# Tuning the volume per atom of AlGaBiAs (I2_12_12_1) by biaxial strain in the (001) plane

For AlGaBiAs (I2_12_12_1), the biaxial strain in the (001) plane is sought at which the volume per atom equals 26.667 Å³ to within 0.050 Å³. The runs are done with LDA in CP2K 2026.2. The available settings are limited to -2, -1, 0, +1 and +2 %.

The run at 0 % comes first and gives 26.118 Å³. It is known that stretching a crystal usually gives it more volume. The value so far being too low, +2 % was chosen next and gave 26.644 Å³. This lies within the tolerance of the target, so the search ends.